Using PBEsol in VASP 6.6.1, we look for the pressure at which NbWMo (P3m1) has a mean nearest-neighbour distance of 2.7244 Å, give or take 0.0010 Å. In this workflow the setting can take the values 0, 2, 4 and 6 GPa and nothing in between.

The search begins with a run at 0 GPa, which gives 2.7445 Å.
The current value is too high. Since pressure usually brings the atoms closer together, the next setting has to lie on the side that corrects this, which is 4 GPa. It gives 2.7309 Å.
A straight line through the last two runs reaches the target at about 5.9 GPa. The nearest setting available is 6 GPa, which gives 2.7245 Å.
This meets the target within the tolerance, and the search is complete after three runs.

For reference, all of the runs are collected here in the order they were carried out.

```
pressure (GPa)  mean nearest-neighbour distance (Å)
0                                            2.7445
4                                            2.7309
6                                            2.7245
```